Among 12 crystals that contain zirconium, I looked for one with a band gap of 2.22 eV, within 0.10 eV, calculating one at a time with LDA in GPAW 26.7.0. Relaxation of the structures was done earlier, with r2SCAN. Below is the mean atomic mass of each candidate, which was known beforehand.

```
candidate	mean atomic mass (u)
ZrTi2GeO8 (I-42m)	32.3
ZrSi (NiAs type)	59.7
Zr3TiO8 (Amm2)	37.5
Zr2Cu (I4/mmm)	82.0
ZrSi2GeO8 (I-42m)	29.0
ZrTi3Si3Ge (Pm)	49.0
SrZrAl2O6 (P4/mmm)	32.9
ZrTi2Pb3O9 (Cm)	63.5
ZrSi3Ge2N8 (C2)	30.9
ZrTi3Se8 (C222)	72.2
ZrTi3O8 (C222)	30.2
ZrC (rock salt)	51.6
```

For crystals that contain zirconium, previous results suggest that the mean atomic mass and the band gap mostly move in opposite directions. Candidates with a higher mean atomic mass should therefore have a smaller band gap, and I chose on that basis.

I started with Zr2Cu, which gave 0.00 eV. Too low, so I picked ZrC, whose mean atomic mass of 51.6 u is lower. Its result was 0.00 eV. To bring the value up, I chose ZrTi3O8, with a lower mean atomic mass of 30.2 u, and it gave 2.18 eV. This one fits, and the search ended after three runs.